### Biaxial strain in the (001) plane as a means of setting the density of La2Al3In (Pmm2)

Calculations with PBEsol in the unnamed plane-wave code are used to locate the biaxial strain in the (001) plane at which the density of La2Al3In (Pmm2) reaches 5.27 g/cm³ to within 0.02 g/cm³. Runs are limited to -2, -1, 0, +1 and +2 %, and no intermediate settings are available.

We begin at 0 %, which gives 5.38 g/cm³. So far the value is too high. It is known that stretching a crystal usually lowers its density. The search therefore moves to +2 %, which gives 5.22 g/cm³. Drawing a straight line through the two most recent points gives about +1.4 % for the target. The closest setting we can use is +1 %, and it yields 5.30 g/cm³. None of the available settings gives a result within the tolerance of the target value. The target, 5.27 g/cm³, lies between the results for +1 % and +2 %, which are adjacent settings. The closest result is 5.30 g/cm³, for +1 %, and a straight line between the two results meets the target at about +1.4 %.